Calculations with PBEsol in VASP 6.6.1 are used to find the pressure at which the lattice parameter c of GaInBi2O6 (P-6m2) is 12.135 Å, within 0.007 Å. Only the settings 0, 1.5, 3 and 6 GPa are accessible to the calculations.

A first calculation at 1.5 GPa gives 12.235 Å. The current value is too high. It is known that pressure usually shortens the lattice parameters. The search therefore moves to 3 GPa, which yields 12.200 Å. A linear estimate from the last two runs gives about 5.8 GPa. Since 6 GPa is the nearest available setting, it is used next, yielding 12.132 Å. With 12.132 Å at 6 GPa, the target of 12.135 Å is met, after three runs.

All runs discussed in this section are summarised in the table below, in the order of execution.

| pressure (GPa) | c (Å) |
|---|---|
| 1.5 | 12.235 |
| 3 | 12.200 |
| 6 | 12.132 |